We asked at which share of P replaced by Sb the band gap of Al2AsP (R3m) reaches 1.07 eV, to within 0.05 eV, and answered this with PBE calculations in VASP. Only the settings 0, 33.3, 66.7 and 100 % are accessible in these calculations.

The first run, at 33.3 %, gives 1.27 eV. This is too high, and a single run does not show in which direction to move, so a second run was made at 0 %. It gives 1.41 eV. The linear estimate based on the last two runs is about 81 %. At 66.7 %, the nearest setting available, the result is 1.06 eV. This is within the tolerance of the target, and the search ends here.

The following table gives the complete list of runs, kept in the order in which they were done.

| share replaced (%) | band gap (eV) |
|---|---|
| 33.3 | 1.27 |
| 0 | 1.41 |
| 66.7 | 1.06 |